Required share of Zn replaced by Mg for a given band gap of Zn4CdO5 (Cm)

I want to know at what share of Zn replaced by Mg the band gap of Zn4CdO5 (Cm) comes to 0.762 eV, within 0.080 eV, and I determine this from PBE calculations run in Quantum ESPRESSO 7.5. Runs are available only at 0, 25, 50, 75 and 100 %.

At 0 % the result is 0.340 eV. I began at one end of the available settings. The value was too low, so the only settings left to try were on one side, and I continued with 50 %. It gave 1.138 eV. A straight line through the last two runs reaches the target at about 26 %. The nearest available setting is 25 %, which gives 0.762 eV. That is within tolerance, so I stopped there.